Finding the biaxial strain in the (0001) plane for a target band gap in MgGeN2 (R3m)

We look for the biaxial strain in the (0001) plane at which MgGeN2 (R3m) has a band gap of 2.34 eV. A deviation of up to 0.01 eV is accepted. The calculations use PBE0@PBE in GPAW. Before these calculations, the structures were relaxed with another method. That method was PBEsol. We can run calculations at the following settings only: -1.6, -0.8, 0 and +0.8 %.

A first calculation at 0 % yields 2.14 eV. The first value lies below the target. One run cannot tell which way to move. A second run at +0.8 % gives 2.04 eV. A straight line through the two latest runs suggests about −1.60 %. The run is made at −1.6 %, the closest available setting. It gives 2.34 eV. The result falls inside the tolerance. The search is complete.